# Finding the strain along [11-20] under uniaxial stress that sets the transverse strain of WMo3Se4S4 (P3m1)

Worked exercise: using PET-MAD-S 1.6+D3(BJ) in UPET, determine the strain along [11-20] under uniaxial stress for which the transverse strain of WMo3Se4S4 (P3m1) equals 0.51 % to within 0.05 %. The settings at which a run can be made are -3, -1.5, +1.5 and +3 %, and none besides.

Starting at -1.5 %, the result is 0.27 %.

As the current value is too low and a crystal that is stretched in one direction usually shrinks across it, the search moves to -3 %. This gives 0.53 %. The value is now close enough to 0.51 %, and no further runs are needed.